The exercise asked at which pressure the mean nearest-neighbour distance of TaNbO5 (Pm) reached 1.9034 Å, within 0.0010 Å. Calculations with PET-MAD-S 1.6+D3(BJ) in UPET 0.3.1 were used to answer it. Runs could be carried out only at 0, 1.5, 3, 4.5 and 6 GPa, so the search was restricted to these settings.

Starting at 0 GPa, we found 1.9130 Å. Given a value that was too high, and given that pressure usually brings the atoms closer together, the search moved to 1.5 GPa. The calculation returned 1.9082 Å. A straight line through the last two runs reached the target at about 3.0 GPa. The nearest available setting was 3 GPa, which gave 1.9027 Å. The value was within the tolerance of the target, which ended the search.